Calculations with PBEsol in the unnamed plane-wave code were used to determine at which uniaxial strain along z the energy above the undeformed crystal of KZnF3 (cubic perovskite) came to 3.8 meV/atom, within 0.3 meV/atom. Only the settings -3, -2.4, -1.8, -1.2 and −0.6 % were available for the runs.

The first run, at −1.2 %, gave 0.9 meV/atom. The value so far was too low. Since the energy rises as the crystal is deformed further, the next run used −2.4 %, which gave 3.6 meV/atom. This was within the tolerance, and the search ended there.